Finding the biaxial strain in the (001) plane that gives Ni3Sn2Sb2 (Cm) a target mean nearest-neighbour distance

At which biaxial strain in the (001) plane does the mean nearest-neighbour distance of Ni3Sn2Sb2 (Cm) come to 2.6209 Å, within 0.0020 Å? Calculations with MACE-MPA-0 in MACE answer the question. The data set contains runs at -1.5, 0, +1.5 and +3 % only.

We start at 0 % and obtain 2.6176 Å. The value so far is too low. Since stretching a crystal usually moves its atoms apart, the search moves to +3 %, which gives 2.6334 Å. Since the results at 0 % and +3 % bracket the target, we run at +1.5 %, which lies in between, and obtain 2.6263 Å. Between 0 % and +1.5 % the result passes the target of 2.6209 Å, but both values stay outside the tolerance and no further setting is available. The best result is 2.6176 Å, at 0 %. A straight line through the two results reaches the target at about +0.6 %.

All runs mentioned above appear in the table below, from first to last.

<table>
<tr><th>strain (%)</th><th>mean nearest-neighbour distance (Å)</th></tr>
<tr><td>0</td><td>2.6176</td></tr>
<tr><td>3</td><td>2.6334</td></tr>
<tr><td>1.5</td><td>2.6263</td></tr>
</table>